In this section, 10 crystals that contain nitrogen were searched for one with a density of 7.197 g/cm³ to within 0.100 g/cm³. The runs were made one after another with WC in GPAW 26.7.0.

Before the search, the mean atomic mass of every candidate was available. These values are listed in the table that follows.

| candidate | structure | mean atomic mass (u) |
|---|---|---|
| Al2Ga3InN6 | P-4m2 | 38.5 |
| Sn3N4 | I-43d | 58.9 |
| AlGaPN | R3m | 35.4 |
| NbN | WC type | 53.5 |
| InBN2 | R3m | 38.4 |
| ZnCuN | half-Heusler | 47.6 |
| GaBN2 | P3m1 | 27.1 |
| AlGaPN | I2_12_12_1 | 35.4 |
| GaN | zinc blende | 41.9 |
| ZrN | rock salt | 52.6 |

In choosing among the candidates, use was made of earlier results for crystals that contain nitrogen: those with a higher mean atomic mass had mostly shown a higher density. For GaN (zinc blende), the first candidate, the density was 5.878 g/cm³. The value lay below the target. The next candidate therefore had a higher mean atomic mass: ZrN, with 52.6 u, which gave 7.427 g/cm³. Since the result was too high, the search moved to ZnCuN, a crystal with a lower mean atomic mass of 47.6 u. Its value was 7.333 g/cm³. The search ended without a match. Taken together with the rule that had guided it, the results indicated that the desired crystal would have its mean atomic mass between 41.9 u and 47.6 u, yet none of the candidates still untried fell within that range. The nearest value obtained was that of ZnCuN, at 7.333 g/cm³.